Candidates: 14 films with (110) faces. Target electron affinity 2.376 eV ± 0.100 eV. One calculation per candidate, WC, SIESTA. Earlier calculations give the following mean nearest-neighbour distance for the candidates.

```
candidate          crystal structure                     film  mean nearest-neighbour distance (Å)
SrTe(110)                  rock salt                    7.1 Å                                3.256
GaAs(110)                zinc blende                   12.1 Å                                2.458
LiZnP(110)              half-Heusler                   10.2 Å                                2.435
InBi(110)                zinc blende                   12.1 Å                                2.916
NbBO4(110)                  I4_1/amd                    6.5 Å                                1.579
BaTe(110)                          –  10 Å, Ba at the surface                                3.352
K2IBr(110)                    P4/mmm                   11.9 Å                                3.421
CdCN2(110)                     I-42d                    6.9 Å                                1.471
CuInS2(110)                    I-42d                    5.9 Å                                2.299
CdO(110)                           –   9 Å, Cd at the surface                                2.149
YVO4(110)                   I4_1/amd                    5.0 Å                                1.801
FeN(110)                 zinc blende                    6.0 Å                                1.764
ZnCu2GeSe2S2(110)             Pmn2_1                   10.0 Å                                2.288
GaCuSe2(110)                   I-42d                    5.9 Å                                2.393
```

For films with (110) faces, earlier results give a trend: where the mean nearest-neighbour distance is larger, the electron affinity is mostly smaller. The choice of candidates follows this.

Began with LiZnP(110), which gives 2.943 eV.

Too high, so the search moves to a larger mean nearest-neighbour distance. InBi(110), with 2.916 Å, gives 3.911 eV.

InBi(110) moved the result away from the target, against the rule of thumb. Mean nearest-neighbour distance does not decide alone. Search continues. Since the result is above the target, the next candidate should have a larger mean nearest-neighbour distance. We pick K2IBr(110) (3.421 Å), which gives 1.403 eV.

Linear estimate puts the mean nearest-neighbour distance at about 3.225 Å, so SrTe(110) (3.256 Å) is next. It gives 2.324 eV.

This crystal fits. No further candidates checked.